The task is to find which of 9 crystals of four elements has a band gap of 3.57 eV, within 0.10 eV. The band gap is calculated for one candidate at a time, with HSEsol in VASP. A prior relaxation with PBE provided the structures for these calculations. The table below lists the known mean atomic mass of each candidate.

| candidate | mean atomic mass (u) |
|---|---|
| Na4PbTeC (R3m) | 63 |
| NiH4Cl2O2 (C2/m) | 18 |
| Zn3Be2Te3Se2 (R3m) | 75 |
| BaTi2PbO6 (Pmm2) | 54 |
| Au2BiAsO8 (C2) | 67 |
| Sc2HfPbO6 (P4/mmm) | 57 |
| Hf2GeSnO8 (Cmm2) | 56 |
| Sr2ZrTiO6 (Fm-3m) | 41 |
| Ca3Ti2SnO9 (Cm) | 32 |

The choice of candidates is guided by earlier results. For crystals of four elements, those with a higher mean atomic mass mostly have a smaller band gap.

The first candidate is Na4PbTeC. Its band gap comes out as 1.60 eV.

The result is too low. So the search turns to a lower mean atomic mass. The choice is Ca3Ti2SnO9, at 32 u. Its result is 4.44 eV.

A linear estimate gives about 41 u for the mean atomic mass. Among the remaining crystals, Sr2ZrTiO6 at 41 u is nearest. It gives 3.81 eV.

The value is above the target. The next candidate should have a higher mean atomic mass. BaTi2PbO6 has 54 u, and it gives 3.52 eV.

This value is close enough to the target. No further crystal is checked.